The target is a mean nearest-neighbour distance of 2.332 Å for CoNiRuSi6 (P3m1), with a tolerance of 0.001 Å. Runs with MACE-MPA-0 in MACE 0.3.16 are made at different values of the pressure until it is met. The accessible settings are limited to 0, 1.5, 3 and 4.5 GPa.

The search begins at 0 GPa, which yields 2.339 Å. The value so far is too high. It is known that pressure usually brings the atoms closer together. The next run therefore uses 3 GPa, which gives 2.326 Å. Fitting a straight line through the last two runs suggests about 1.6 GPa. At 1.5 GPa, the nearest available setting, the value is 2.332 Å. This result is within the tolerance. No further run is needed.

For reference, the runs are listed below. The order follows the sequence of the calculations.

```
pressure (GPa),mean nearest-neighbour distance (Å)
0,2.339
3,2.326
1.5,2.332
```